# Using biaxial strain in the (0001) plane to adjust the density of MgGeN2 (P3m1)

Calculations with AM05 in SIESTA are used to answer one question: at which biaxial strain in the (0001) plane does MgGeN2 (P3m1) reach a density of 4.277 g/cm³, within 0.007 g/cm³? Not every setting can be computed. The runs are limited to -0.75, 0, +0.75 and +1.5 %.

Our first run is at +1.5 %. It yields 4.131 g/cm³.

Here the result is too low. Since stretching a crystal usually lowers its density, we can tell where to look rather than guess. The next run uses 0 %, and it yields 4.227 g/cm³.

The last two runs define a straight line. It meets the target at about -0.78 %, so we take the nearest setting, -0.75 %. The result is 4.278 g/cm³.

The result lies within the tolerance, so no further runs are needed.